**A target elastic constant C11: choosing among crystals with the zinc-blende structure**

The task: among 10 crystals with the zinc-blende structure, find one with an elastic constant C11 of 61.9 GPa, within 5.0 GPa. Each candidate takes a PBEsol calculation in VASP 6.6.1, run one after another.

Earlier calculations give the mean nearest-neighbour distance of each candidate:

```
candidate	mean nearest-neighbour distance (Å)
InN	2.1603
HgS	2.5499
NiO	1.9050
BP	1.9577
CdTe	2.8117
InAs	2.6376
BSb	2.2662
CuBr	2.4206
CdSe	2.6371
AlAs	2.4602
```

In earlier results for crystals with the zinc-blende structure, the elastic constant C11 mostly falls as the mean nearest-neighbour distance rises, so a larger mean nearest-neighbour distance points to a lower elastic constant C11. This guides our choice. The calculation for CdTe, the first candidate, gives 52.7 GPa. The result is below the target, so we move to a smaller mean nearest-neighbour distance. The crystal CdSe, at 2.6371 Å, gives 63.8 GPa. This crystal meets the target within the tolerance, and the search ends after two runs.